This memo records a search for the share of Al replaced by In at which AlN (wurtzite) has a density of 3.2 g/cm³, within 0.2 g/cm³, using PBEsol in the unnamed code. The accessible settings are limited to 0, 25, 50, 75 and 100 %.

The search starts at 100 %, which gives 6.9 g/cm³. The extreme setting used first gave a value above the target, so the search continues on one side only, with 75 %. The result is 6.3 g/cm³. Correct direction, insufficient step. Next: 50 %. Result: 5.5 g/cm³. The step was too small. Going further, to 0 %, gives 3.3 g/cm³. 3.3 g/cm³ at 0 % is within tolerance. The search is complete.

The table below lists every run described above, in order of execution.

```
share replaced (%)  density (g/cm³)
100                             6.9
75                              6.3
50                              5.5
0                               3.3
```